# Biaxial strain in the (001) plane as a means to set the volume per atom of MgGeN2 (Pna2_1)

The aim here is to find the biaxial strain in the (001) plane that gives MgGeN2 (Pna2_1) a volume per atom of 11.03 Å³, within 0.02 Å³. All runs use LDA, in VASP. The available runs are limited to -3, -2, -1 and 0 %.

At -2 %, the first run gives 11.19 Å³. The next run uses -3 % and gives 11.03 Å³. This choice follows from the last result, which was too high, and from the fact that stretching a crystal usually gives it more volume. With this, the target is reached. Two runs were needed in total.